The question here is which pressure sets the volume per atom of Al2Ga2Se3S (P3m1) to 22.839 Å³, within 0.100 Å³, and we answer it with r2SCAN+D3(BJ) calculations in VASP 6.6.1. Calculations are possible at 0, 1, 2, 3 and 4 GPa and at no intermediate or further settings.

A first calculation at 4 GPa gives 21.743 Å³. The value so far is too low. Since pressure lowers the volume per atom, the next run moves to 3 GPa, which gives 22.141 Å³.

A straight line through the two latest results crosses the target near 1.2 GPa. We therefore calculate at 1 GPa, the nearest setting, and get 23.133 Å³. From a linear estimate through the last two runs, the target lies at about 1.6 GPa. The closest setting we can use is 2 GPa, which gives 22.589 Å³. The target of 22.839 Å³ lies between the results for 1 GPa and 2 GPa, two neighbouring settings, but neither result falls within the tolerance. The closer of the two is 2 GPa, with 22.589 Å³. A straight line between both results reaches the target at about 1.5 GPa.